**Setting the lattice parameter a of InAu2 (P6_3/mmc) by varying the pressure**

We search for the pressure that sets the lattice parameter a of InAu2 (P6_3/mmc) to 4.7177 Å within 0.0100 Å. Each run uses PET-OMat-S in UPET 0.3.1. Calculations are available only at 0, 5, 10 and 15 GPa.

We start at 0 GPa. This gives 4.8781 Å. The result to date is too high. The next step follows from the fact that pressure usually shortens the lattice parameters. Setting 10 GPa gives 4.7133 Å. This agrees with the target within the tolerance, and the search ends.